# Search over thickness of a film with (110) faces for a chosen band gap of HgSe (zinc blende)

Goal: find the thickness of a film with (110) faces that brings the band gap of HgSe (zinc blende) to 0.530 eV, give or take 0.050 eV. Method: r2SCAN, code: VASP 6.6.1. Runs are possible only at 4.3, 8.7, 13 and 17.4 Å.

A first calculation at 17.4 Å yields 0.315 eV. Because the first run already used an extreme setting and its value was too low, the search can only move in one direction. We tried 8.7 Å next, which gives 0.831 eV. Since the results at 8.7 Å and 17.4 Å bracket the target, we pick 13 Å, which lies between them, and get 0.519 eV. This is within the tolerance, and the search is complete after three runs.